**Searching among crystals with the rock-salt structure for a prescribed maximum zone-centre phonon frequency without LO shift**

To identify which of 12 crystals with the rock-salt structure reaches a maximum zone-centre phonon frequency without LO shift of 540.5 cm⁻¹ within 20.0 cm⁻¹, the maximum zone-centre phonon frequency without LO shift is calculated candidate by candidate with rev-vdW-DF2 as implemented in CP2K. Values of the volume per atom are available from earlier calculations for all candidates and are collected in the table below.

```
candidate  volume per atom (Å³)
ZrC                        12.9
PbSe                       30.4
VC                          8.9
LaSe                       28.4
BaTe                       43.6
PbTe                       36.0
CaSe                       25.9
TiC                        10.1
YP                         22.6
HfN                        11.5
HfC                        12.4
ZnSe                       19.3
```

Among crystals with the rock-salt structure, a larger volume per atom has been found in earlier results to go mostly with a lower maximum zone-centre phonon frequency without LO shift, and the selection was guided accordingly.

The first crystal examined is HfN, and its maximum zone-centre phonon frequency without LO shift is 501.3 cm⁻¹. This result is too low, so a crystal with a smaller volume per atom is taken next: VC, with a volume per atom of 8.9 Å³. It gives 547.5 cm⁻¹. This crystal is therefore the one that was sought, and the search was concluded after two runs.